**The biaxial strain in the (111) plane at which GaIn3P4 (P-43m) attains a specified volume per atom**

The aim is to find the biaxial strain in the (111) plane at which GaIn3P4 (P-43m) attains a volume per atom of 25.8 Å³ (tolerance 0.1 Å³). Calculations with SevenNet-l3i5 in SevenNet 0.13.0 are used to answer this. Calculations are available only at the following settings: -2.4, -1.2, 0, +1.2 and +2.4 %.

The search begins at 0 %, which gives 24.9 Å³. At this stage the result is too low. It is known that stretching a crystal usually gives it more volume. The search therefore moves to +1.2 %, where the value is 25.4 Å³. A straight line through the last two runs reaches the target at about +2.2 %. The nearest available setting, +2.4 %, gives 25.8 Å³. With this result inside the tolerance, the search stops.